Task: find the share of Se replaced by Te at which the lattice parameter b of ReMo3Se3S5 (Pm) reaches 3.22 Å, within 0.01 Å. Calculations with LDA in SIESTA 5.4.2. Runs are available only at 0, 33.3, 66.7 and 100 %.

First run at 100 % gives 3.28 Å. Result of the first run is above the target. That run already sat at the limit of the range, so the search can only move one way. 33.3 % gives 3.22 Å. The result is close enough to 3.22 Å. Search ends.